The question is which of 13 crystals that contain niobium has a density of states near the Fermi level of 0.87 states/eV per atom, within 0.03 states/eV per atom. I calculate the density of states near the Fermi level with PBEsol in Quantum ESPRESSO 7.5, one candidate at a time.

Earlier calculations give the volume per atom for each candidate, as follows.

```
candidate   structure  volume per atom (Å³)
HfNb3N4         P-6m2                  10.6
ZrHf2NbN4       P-6m2                  11.2
Nb2CoCu        P4/mmm                  14.4
LaNbCoAu         Amm2                  20.3
NbCrAlC         P-6m2                  12.6
TaNbMo2          Pmmm                  16.3
NbAlRu2        P4/mmm                  14.4
NaNbSnBiO6      F-43m                  14.2
Nb6AlPt          Pm-3                  16.9
TaNbN          P4/nmm                  12.8
Zr2HfNb2N5         Cm                  11.2
NbW2Si5Ge        I4mm                  13.9
NbCrN2           R-3m                   9.4
```

I picked the candidate using earlier results for crystals that contain niobium, where the density of states near the Fermi level is mostly higher when the volume per atom is larger.

Starting with NbAlRu2, I obtain a density of states near the Fermi level of 0.30 states/eV per atom.

Below the target, so next comes LaNbCoAu, whose volume per atom is larger at 20.3 Å³. It gives 0.88 states/eV per atom.

That is within tolerance of the target, so this is the crystal the search was for.